## How to pick, from films with (110) faces, a crystal with a given surface energy

In this example we have 12 films with (110) faces and want to find one whose surface energy is 2.46 J/m², within 0.09 J/m². The surface energy is calculated for one candidate at a time, using PBE in GPAW.

The table below lists the mean nearest-neighbour distance of all candidates, taken from calculations done earlier.

```
candidate	crystal structure	film	mean nearest-neighbour distance (Å)
InTe(110)	rock salt	15.6 Å	3.08
BaSe(110)	rock salt	4.7 Å	3.09
KCl(110)	rock salt	6.8 Å	3.13
Co(110)	fcc	16.2 Å	2.44
Mo(110)	bcc	6.6 Å	2.67
GaAs(110)	zinc blende	6.1 Å	2.49
InAs(110)	zinc blende	10.8 Å	2.66
YMg(110)	CsCl type	10.8 Å	3.25
HfTiSi4(110)	F222	4.3 Å	2.48
MgIn(110)	P4/mmm	6.9 Å	3.16
VAl(110)	P4/mmm	3.8 Å	2.60
NbP(110)	I4_1md	5.9 Å	2.47
```

A helpful pattern comes from earlier results for films with (110) faces: when the mean nearest-neighbour distance is larger, the surface energy is mostly lower. We use this to decide where to look. For VAl(110), the first candidate, the result is 1.76 J/m². To bring the value up toward the target, we pick a crystal with a smaller mean nearest-neighbour distance, namely NbP(110) with 2.47 Å. It yields 2.17 J/m². This is too low, so we next try a crystal with a smaller mean nearest-neighbour distance: Co(110), whose mean nearest-neighbour distance is 2.44 Å. It gives 2.49 J/m². So this is the crystal we were looking for, with a result close enough to 2.46 J/m². The search took three runs.